### Adjustment of biaxial strain in the (110) plane to set the band gap of SiGeSn2O8 (I-4)

Problem: find the biaxial strain in the (110) plane at which the band gap of SiGeSn2O8 (I-4) reaches 1.523 eV within 0.010 eV. The band gap is calculated with PBE+D3(BJ) in GPAW 26.7.0. The atomic positions and cell shapes come from an earlier relaxation with PBEsol. Runs can be performed at -0.8, 0, +0.8 and +1.6 %, and at no other setting.

The search begins at 0 %, where the value obtained is 1.490 eV.

This is too low. A single run does not show the direction of change, so a second run is made at −0.8 %, giving 1.544 eV.

No available setting meets the tolerance. The target 1.523 eV lies between the results for −0.8 % and 0 %, which are neighbouring settings, but neither result is close enough. The closer of the two is −0.8 %, with 1.544 eV. Linear interpolation between the two results reaches the target at about −0.49 %.